Target: a Debye temperature of 618 K, within 20 K. Candidates: 12 crystals of four elements. Each is calculated with PET-OMat-S in UPET 0.3.1, one at a time.

The table below lists the mean nearest-neighbour distance of each candidate from earlier calculations.

```
candidate	structure	mean nearest-neighbour distance (Å)
ScAgTeS	P1	2.572
Cd6Te2SeS3	P31m	2.633
ScAlGa2N4	P-4m2	1.973
AlGaInSb3	Pmm2	2.733
Al4SbAs2P	P-42m	2.474
Fe2CoNiB2	Fmm2	2.130
Cd2Ge2As3P	C2	2.471
MnFe3Co2Pt2	Pmmm	2.566
Co2NiAuSn4	P2/m	2.593
Al2In3Bi2As3	R3m	2.654
CuAgAs2Te2	Pmn2_1	2.534
Zr3TiCo4Sb4	P-43m	2.607
```

Earlier data on crystals of four elements show a trend. A larger mean nearest-neighbour distance mostly comes with a lower Debye temperature. MnFe3Co2Pt2 is calculated first. The Debye temperature is 349 K. To bring the value up, a crystal with a smaller mean nearest-neighbour distance is chosen. This is Fe2CoNiB2 (2.130 Å), which gives 613 K. That is within the tolerance, so this crystal is the one sought. The search took two runs.